Selecting from crystals of space group P-4m2 that contain phosphorus on the basis of maximum zone-centre phonon frequency without LO shift

To find which of 13 crystals of space group P-4m2 that contain phosphorus reaches a maximum zone-centre phonon frequency without LO shift of 267.4 cm⁻¹ within 20.0 cm⁻¹, calculations with r2SCAN in VASP 6.6.1 are made candidate by candidate.

Earlier calculations provide the volume per atom for every candidate, as collected in the following table.

\begin{tabular}{lr}
\hline
candidate & volume per atom (Å³) \\
\hline
InBP2 & 17.83 \\
In4Sb3P & 32.66 \\
GaAlP2 & 20.39 \\
Al4AsP3 & 21.05 \\
AlGaIn2P4 & 22.89 \\
B2PN & 8.71 \\
In2PN & 20.25 \\
In3AgP2Te2 & 29.59 \\
B2AsP & 12.63 \\
KIn3P2Te2 & 33.64 \\
GaInP2 & 22.87 \\
In4AsP3 & 26.40 \\
AlInSbP & 27.30 \\
\hline
\end{tabular}

Since earlier results for crystals of space group P-4m2 that contain phosphorus show a larger volume per atom mostly going with a lower maximum zone-centre phonon frequency without LO shift, the candidates are chosen accordingly.

For In2PN, the first candidate, the result is 438.4 cm⁻¹.

Next, because the value is too high, comes In4AsP3, whose volume per atom of 26.40 Å³ is larger. Its result is 327.3 cm⁻¹.

By a linear estimate from the last two results, the target corresponds to a volume per atom of about 29.72 Å³. The closest remaining candidate, In3AgP2Te2 at 29.59 Å³, gives 306.0 cm⁻¹.

Since the result is too high, the next candidate has a larger volume per atom. This is In4Sb3P, at 32.66 Å³, and it gives 274.9 cm⁻¹.

The crystal thus meets the target within the tolerance, and the search ended.